The search covers 10 crystals that contain calcium, with the goal of a formation energy of -0.8218 eV/atom within 0.0800 eV/atom. One candidate at a time is calculated with PBEsol, run in VASP. For each candidate, the mean nearest-neighbour distance has been computed before. The following table lists these values.

| candidate | structure | mean nearest-neighbour distance (Å) |
|---|---|---|
| BaSrCaReS6 | I-4 | 2.523 |
| CaNiH3 | cubic perovskite | 1.884 |
| CaZrCd4Sb4 | P2/m | 2.919 |
| SrCaPb2Se6 | I-42m | 2.753 |
| Ca5As3H | P6_3/mcm | 2.812 |
| Ca8Bi3SbO2 | Amm2 | 2.684 |
| Ca12Si3SnO4 | Im-3m | 2.538 |
| Ca2PbO4 | Pbam | 2.231 |
| CaZnGeSb2 | P-6m2 | 2.774 |
| Ca2ScRuO6 | C2/m | 2.029 |

Among crystals that contain calcium, a larger mean nearest-neighbour distance has mostly gone together with a higher formation energy in earlier results, and the search uses this as a guide.

For Ca2PbO4, the first candidate, the result is -2.2898 eV/atom.

The result lies below the target, so the next choice is CaZrCd4Sb4, with a larger mean nearest-neighbour distance of 2.919 Å. This gives -0.2243 eV/atom.

Joining the last two results with a straight line points to a mean nearest-neighbour distance of about 2.720 Å. Among those still untried, SrCaPb2Se6 (2.753 Å) is nearest, and its result is -0.7696 eV/atom.

This crystal meets the requirement, and the search is complete after three runs.